Which of 12 crystals of two elements has a density of 8.39 g/cm³, within 0.20 g/cm³? We answer this by calculating the density of one candidate after another with r2SCAN in the unnamed code. The mean atomic mass of each candidate is already known and is listed below.

| candidate | structure | mean atomic mass (u) |
|---|---|---|
| IrMo3 | Pm-3n | 120.02 |
| In2Bi | P6/mmm | 146.21 |
| Nb3Mo | Cmcm | 93.67 |
| Ti6Ta | I4/mmm | 66.88 |
| MnSn | P6/mmm | 86.82 |
| Pd3P | Pnma | 87.56 |
| TiO | P-62m | 31.93 |
| MoP | P6_3/mmc | 63.46 |
| GeS2 | rutile | 45.58 |
| In2O3 | R-3c | 55.53 |
| NiTe | NiAs type | 93.15 |
| CuPd3 | I4/mmm | 95.70 |

Earlier results for crystals of two elements show that those with a higher mean atomic mass mostly have a higher density. This guides the choice of candidates. As the first candidate, Nb3Mo has a density of 8.99 g/cm³. This is above the target, so a crystal with a lower mean atomic mass is next: MnSn, with 86.82 u. It gives 7.61 g/cm³. Since the result falls short of the target, the next candidate has a higher mean atomic mass. This is NiTe (93.15 u), which gives 8.47 g/cm³. The search is thus complete after three runs, with this crystal as the result.